Screening crystals of space group R3 that contain nitrogen for a chosen effective electron mass

Among 8 crystals of space group R3 that contain nitrogen, we look for an effective electron mass of 0.99 mₑ within 0.03 mₑ. Candidates are run one after another, with PBE in VASP. The structures were relaxed beforehand with PBEsol.

The table lists the band gap of each candidate from earlier calculations.

| candidate | band gap (eV) |
|---|---|
| Si3Ge3N8 | 3.1 |
| Hf3Ge3N8 | 1.3 |
| Zr3Si3N8 | 2.5 |
| Ge3Sn3N8 | 0.7 |
| Ga5InN6 | 1.4 |
| Hf3Si3N8 | 2.8 |
| AlGa5N6 | 2.3 |
| ScGa5N6 | 2.3 |

In crystals of space group R3 that contain nitrogen, a larger effective electron mass mostly goes with a larger band gap, according to earlier results. This guides the search.

For Hf3Ge3N8, the first candidate, the effective electron mass is 0.33 mₑ.

This is too low, so we pick a crystal with a larger band gap: Hf3Si3N8, at 2.8 eV. It gives 0.98 mₑ.

That matches 0.99 mₑ. The search ends after two runs.